Mean nearest-neighbour distance of W4MoN5 (P-6m2) as a function of biaxial strain in the (0001) plane

The mean nearest-neighbour distance of W4MoN5 (P-6m2) depends on the biaxial strain in the (0001) plane. The setting at which it reaches 2.175 Å, within 0.001 Å, is located here by calculations with PBEsol in Quantum ESPRESSO. The available settings are restricted to -2, -1, 0, +1 and +2 %, and no intermediate values can be computed.

Starting at +2 %, one obtains 2.183 Å. At this stage the result is too high. It is known that stretching a crystal usually moves its atoms apart, and the search therefore moves to +1 %, where the value is 2.175 Å. The target is reached at +1 %, with 2.175 Å. A total of two runs was needed.